## Screening crystals that contain hydrogen by density of states near the Fermi level

Which of these 16 crystals that contain hydrogen reaches a density of states near the Fermi level of 0.409 states/eV per atom, within 0.020 states/eV per atom? We find out by running LDA in Quantum ESPRESSO on one candidate after another.

From earlier calculations we already know the volume per atom of each candidate:

| candidate | structure | volume per atom (Å³) |
|---|---|---|
| SnH2 | I4/mmm | 11.80 |
| SrAl2H2 | P-3m1 | 15.38 |
| SrGa2H2 | P-3m1 | 14.41 |
| SrIn2H2 | P-3m1 | 17.91 |
| Ag2H | CdI2 type | 11.56 |
| ScH2 | fluorite | 8.57 |
| LiPbH3 | cubic perovskite | 10.05 |
| NbH2 | fluorite | 7.56 |
| LaH2 | fluorite | 14.32 |
| TiH | P4_2/mmc | 9.42 |
| NiHO2 | Cmcm | 7.47 |
| HfH2 | fluorite | 8.36 |
| ZrH2 | I4/mmm | 8.77 |
| FeHO2 | Cmcm | 7.31 |
| ZrH | P4_2/mmc | 12.43 |
| VH2 | fluorite | 5.89 |

The choice is guided by earlier results for crystals that contain hydrogen, in which those with a larger volume per atom mostly have a lower density of states near the Fermi level.

The first candidate is SnH2, and its density of states near the Fermi level comes out as 0.222 states/eV per atom. Too low, so we move to a smaller volume per atom and try HfH2 (8.36 Å³), which gives 0.399 states/eV per atom. That matches 0.409 states/eV per atom within the tolerance, so this crystal is our answer.